# Search for the biaxial strain in its plane that sets the mean nearest-neighbour distance of Ta3TeS5 (single layer)

The aim is to find the biaxial strain in its plane at which Ta3TeS5 (single layer) has a mean nearest-neighbour distance of 2.495 Å, within 0.001 Å. The mean nearest-neighbour distance is calculated with PBE in VASP. The available settings are limited to 0, +1, +2 and +4 %.

At 0 %, the first run yields 2.478 Å. The value so far is too low. Since stretching a crystal usually moves its atoms apart, the next setting is +1 %, which gives 2.482 Å.

From a linear estimate through the last two points, the target lies at about +4.2 %. The run at the nearest available setting, +4 %, gives 2.495 Å. With this result inside the tolerance, the search is complete after three runs.